Among 9 crystals of space group Pm that contain nitrogen, we seek one with a band gap of 0.469 eV within 0.100 eV. The calculations use LDA as implemented in GPAW 26.7.0, one candidate at a time. The table below lists the known mean atomic mass of each candidate.

```
candidate	mean atomic mass (u)
Hf2SiN4	63.0
SiPb2N4	71.2
ZnGa6SiN8	39.0
ScAl2GaN4	28.1
Zr2SiN4	38.1
GeSn5N8	55.6
KNaH4N2	11.8
Si3Ge3N8	29.6
SnH5CI2BrN2	41.5
```

Among crystals of space group Pm that contain nitrogen, those with a higher mean atomic mass mostly have a smaller band gap, according to earlier results. The search uses this trend.

We compute SiPb2N4 first and obtain 0.000 eV.

This falls short of the target. The next candidate has a lower mean atomic mass. We choose GeSn5N8, with 55.6 u, which yields 0.404 eV.

This crystal is therefore the one sought, and the search ends.